Picking out a crystal of wanted maximum zone-centre phonon frequency without LO shift from crystals that contain hafnium

We search 12 crystals that contain hafnium for one with a maximum zone-centre phonon frequency without LO shift of 783 cm⁻¹, within 20 cm⁻¹, computing candidates one by one with MACE-MPA-0 in MACE.

For each candidate, the mean nearest-neighbour distance from earlier calculations is as follows.

```
candidate  structure  mean nearest-neighbour distance (Å)
Hf2TiCrN4       P2/m                                 2.16
HfSi4GeP8        I-4                                 2.29
Mg2ZrHfO6      Fm-3m                                 2.21
HfTiB4        P6/mmm                                 2.01
Sr2HfTiO6       Pmm2                                 2.10
HfCoPdSi2      I-4m2                                 2.44
Zr2HfS6       I4/mmm                                 2.70
Hf4CoCu         C2/m                                 2.78
Hf4VC5        I4/mmm                                 2.21
HfTaC2          P2/m                                 2.26
HfNb2V3N6       P3m1                                 2.13
HfVSiC           R3m                                 2.25
```

Among crystals that contain hafnium, a larger mean nearest-neighbour distance has mostly gone with a lower maximum zone-centre phonon frequency without LO shift in earlier results, and the search uses this as a guide. For Hf2TiCrN4, the first candidate, the result is 495 cm⁻¹. Too low. Moving to a smaller mean nearest-neighbour distance, we try HfTiB4 (2.01 Å) and get 790 cm⁻¹. This crystal is the one sought, so the search ends after two runs.